Search over pressure for a chosen band gap of PbTe (rock salt)

The aim was to find the pressure at which the band gap of PbTe (rock salt) reached 0.736 eV, within 0.009 eV. Calculations with PW91 in VASP were used. Runs were possible only at 0, 0.5, 1 and 2 GPa.

Run 1 was made at 0 GPa and gave 0.807 eV. Since the opening run sat at the edge of the available settings and came out too high, only one direction was left to search. 1 GPa followed and returned 0.762 eV. From a straight line through the last two points, the target lay at about 1.58 GPa. A run at the nearest available setting, 2 GPa, returned 0.718 eV. No available setting satisfied the tolerance. The two neighbouring runs, 1 GPa and 2 GPa, enclosed 0.736 eV between them. The nearer result belonged to 2 GPa (0.718 eV), and linear interpolation indicated about 1.59 GPa.